## Tuning the transverse strain of SnSiO4 (Cmmm) through the strain along [100] under uniaxial stress

Calculations with MACE-MPA-0 in MACE 0.3.16 are used to find the strain along [100] under uniaxial stress at which SnSiO4 (Cmmm) has a transverse strain of 0.24 %, to within 0.02 %. The choice is limited to -1, -0.5, +0.5 and +1 %, because runs were possible only at these settings.

At +0.5 %, the first calculation gives −0.11 %. Up to this point the value was too low. It is known that a crystal that is stretched in one direction usually shrinks across it, so the search moved to −1 % and obtained 0.24 %. This meets the target within the tolerance, which ended the search.